# Tuning the volume per atom of AgAu3 (Cu3Au type) by biaxial strain in the (001) plane

The question is which biaxial strain in the (001) plane gives AgAu3 (Cu3Au type) a volume per atom of 16.942 Å³, within 0.006 Å³. Runs at several settings with PBEsol in VASP 6.6.1 answer it. For reference, the available settings are 0, +0.5, +1 and +1.5 %, and no others.

At +0.5 %, the first calculation yields 16.897 Å³. It is known that stretching a crystal usually gives it more volume. With the current value too low, the next setting to try is +1 %, which yields 16.939 Å³. This falls within the tolerance, so the search is complete.